The surface energy of 11 films that contain cadmium is calculated one by one with MACE-MPA-0+D3(BJ) in MACE 0.3.16 until one comes to 1.189 J/m² within 0.040 J/m².

For each candidate, the mean nearest-neighbour distance is known from earlier calculations:

| candidate | crystal structure | film | mean nearest-neighbour distance (Å) |
|---|---|---|---|
| CdTiO3(10-11) | R-3 | 4.3 Å | 1.8958 |
| CdO(10-10) | wurtzite | 15.7 Å | 2.1785 |
| Zn3Cd2Se2S3(11-20) | R3m | 4.0 Å | 2.3446 |
| Cd2PCl(11-20) | P3m1 | 8.6 Å | 2.5306 |
| InCdAgSe3(010) | Cm | 10.7 Å | 2.5903 |
| MnCdSe2(11-20) | R3m | 8.6 Å | 2.5289 |
| Cd3Se2S(110) | Cmc2_1 | 4.2 Å | 2.5455 |
| Ga4CdSb4S(11-20) | R3m | 8.6 Å | 2.5609 |
| CdTe(110) | zinc blende | 9.4 Å | 2.7963 |
| CdSnO3(100) | C2/m | 11.6 Å | 2.0861 |
| Mg5CdO6(100) | C2/m | 9.2 Å | 2.0784 |

Among films that contain cadmium, a larger mean nearest-neighbour distance has mostly gone with a lower surface energy in earlier results. The choice of the next candidate relies on this, within films that contain cadmium only.

A first calculation for CdSnO3(100) yields 0.850 J/m². Too low: the search moves to a smaller mean nearest-neighbour distance, choosing CdTiO3(10-11) (1.8958 Å). The result is 1.198 J/m². With this result the crystal meets the target of 1.189 J/m², after two runs in all.